# Finding the share of Mn replaced by W that gives Mn2CoNi (Pmmm) a specified density of states near the Fermi level

At which share of Mn replaced by W does the density of states near the Fermi level of Mn2CoNi (Pmmm) come to 0.97 states/eV per atom, within 0.03 states/eV per atom? Calculations with r2SCAN, carried out in the unnamed plane-wave code, are used to answer this. The crystal structures had been relaxed with LDA before these calculations. The settings for which runs can be made are limited to 0, 50, 75 and 100 %. Values between or beyond these cannot be calculated.

Starting at 0 %, the calculation gives 1.38 states/eV per atom. The first run, at the extreme setting, gave a value that was too high, which leaves only one direction open. The run at 50 % comes next and yields 0.98 states/eV per atom. This is within the tolerance, and the search ends here.